At which biaxial strain in the (0001) plane does the volume per atom of Zr2SnC (P6_3/mmc) reach 17.63 Å³, within 0.03 Å³? We answer this with PBEsol calculations in VASP. The settings you can choose from are -1.5, -0.75, 0, +0.75 and +1.5 %, and nothing in between can be run.

The calculation at −0.75 % comes out at 17.45 Å³.

So far the value is too low. Since stretching a crystal usually gives it more volume, the next run uses 0 %, which gives 17.61 Å³. This lies within the tolerance of the target, so no further runs are needed.